Goal: find the biaxial strain in the (001) plane at which the volume per atom of ZrHfTiNbO8 (I-4) reaches 11.499 Å³, within 0.030 Å³. Calculations with PBE in VASP are used to answer this. Runs can be done at 0, +1.2, +2.4 and +3.6 % only.

First run at 0 %: 11.119 Å³.

Current result is too low, and stretching a crystal usually gives it more volume. That points to +1.2 %, which comes out at 11.300 Å³.

Fitting a straight line to the last pair of runs points to about +2.5 %. At +2.4 %, the nearest setting on offer, the result is 11.480 Å³.

This meets the tolerance. Search finished.

Every run mentioned above appears in the table below, in run order.

```json
[
  {"strain (%)": 0, "volume per atom (Å³)": 11.119},
  {"strain (%)": 1.2, "volume per atom (Å³)": 11.300},
  {"strain (%)": 2.4, "volume per atom (Å³)": 11.480}
]
```